## Search among crystals that contain tin for a chosen band gap

We searched 14 crystals that contain tin for one with a band gap of 2.673 eV, to within 0.100 eV. Candidates were calculated one after the other with PBEsol in GPAW.

The following table lists the formation energy of each candidate, taken from earlier calculations.

| candidate | structure | formation energy (eV/atom) |
|---|---|---|
| CdSnH3F3 | Pmmm | −0.935 |
| Cs2SnPbI6 | P4/m | −1.167 |
| Cu5AuSn2 | Amm2 | −0.034 |
| Na6HgSn2 | C2/m | −0.208 |
| TiSnPb2O6 | Pmm2 | −1.906 |
| AgSn2 | I4/mmm | 0.005 |
| SnPbSeS | Pmm2 | −0.480 |
| CuAu3Sn4 | P-3m1 | −0.194 |
| Sr3ZrSn2O9 | Cmmm | −2.655 |
| GeSnO4 | P-4m2 | −1.489 |
| Mo2Sn2N5F5 | Pm | −0.922 |
| Zr2HfSnO8 | I-4 | −3.058 |
| Al4SiSnO10 | Amm2 | −2.676 |
| MgZnSnSe4 | Aem2 | −0.647 |

Among crystals that contain tin, a higher formation energy mostly goes with a smaller band gap, according to earlier results. This guides which candidate to try next. A first calculation for Cs2SnPbI6 gives 0.714 eV. This is below the target, so we turned to Sr3ZrSn2O9, whose formation energy of −2.655 eV/atom is lower. Its result is 2.628 eV. This crystal is the one we were looking for, and the search ends here.